The aim of this part of the work was to locate the biaxial strain in the (100) plane for which the volume per atom of Hf3TiN4 (P2_1/m) equals 10.568 Å³ within a tolerance of 0.030 Å³. The calculations were carried out with PBEsol in VASP. Since runs are possible only at -2.4, -1.2, 0, +1.2 and +2.4 %, the answer is restricted to these values.

The first calculation, at 0 %, gives 10.894 Å³. It is known that stretching a crystal usually gives it more volume. As the current result was too high, this pointed to −1.2 % as the next setting, and the run there gave 10.728 Å³. Drawing a straight line through the last two points suggests that the target is reached at roughly −2.4 %. At the nearest available setting, −2.4 %, the calculation yields 10.569 Å³. The result is thus within the tolerance, and the search concluded after three runs in total.

The following table reports each of these runs in turn, following the order in which they were performed.

```
strain (%),volume per atom (Å³)
0,10.894
-1.2,10.728
-2.4,10.569
```